At what strain along [001] under uniaxial stress does ScN (rock salt) reach a volume per atom of 11.28 Å³, to within 0.01 Å³? Calculations with MACE-MPA-0+D3(BJ) in MACE answer this. Any answer must be taken from the settings that can actually be run, which are 0, +1, +2 and +3 %.

The first run, at 0 %, gives 11.21 Å³.

The value so far is too low. Since stretching a crystal usually gives it more volume, the next run moves to +2 %, which gives 11.35 Å³.

Drawing a straight line through the last two results puts the target at roughly +1.0 %. We therefore run at +1 %, the closest setting available, and get 11.28 Å³.

That is within the tolerance, and the search is complete.